Problem: at which biaxial strain in the (0001) plane does the in-plane stress of VCr2AlO6 (R3) reach 3.387 GPa, within 0.800 GPa? We answer this with PBE calculations in the unnamed plane-wave code. Calculations are available only at the following settings: -2, -1, +1 and +2 %.

A first calculation at +2 % returns 7.406 GPa. Physics tells us that more stretching needs more tensile stress. With the current value too high, the search moves to −1 %, which gives −3.954 GPa.

Next, a straight line through the two latest points suggests about +0.9 %. The nearest available choice, +1 %, yields 3.784 GPa. Since this result is within the tolerance of the target, no further run is needed.